# BN (Fmm2): finding the pressure that gives a chosen band gap

The aim here is to find the pressure that gives BN (Fmm2) a band gap of 3.44 eV, within 0.02 eV. I ran the calculations with r2SCAN in VASP. Before these calculations, the crystal structures were relaxed with rev-vdW-DF2. The settings are limited to 0, 1, 2 and 4 GPa, so any run has to use one of them.

At 1 GPa, the first run gave 3.79 eV.
The result lies above the target, but one run says nothing about the direction, so I added a run at 4 GPa. That gave 3.45 eV.
Since this lies within the tolerance, no further runs were needed. The search took two runs in total.